### Finding the shear strain between [001] and [010] at which FeCoPt2 (Cmmm) reaches a given mean nearest-neighbour distance

At what shear strain between [001] and [010] does the mean nearest-neighbour distance of FeCoPt2 (Cmmm) reach 2.6209 Å, to within 0.0020 Å? We answer this with calculations using PBEsol in the unnamed plane-wave code. Runs are available only at 0, +1.5, +3 and +4.5 %, and no intermediate settings may be used.

The first run, at 0 %, gives 2.6334 Å.
With the first setting taken from one end of the range, the value it gives is too high, and so the search can only continue in one direction. Moving on to +1.5 %, we obtain 2.6204 Å.
This is within the tolerance of the target, so the search ends here.
An interpolation between the runs places the exact value of 2.6209 Å at about +1.44 %.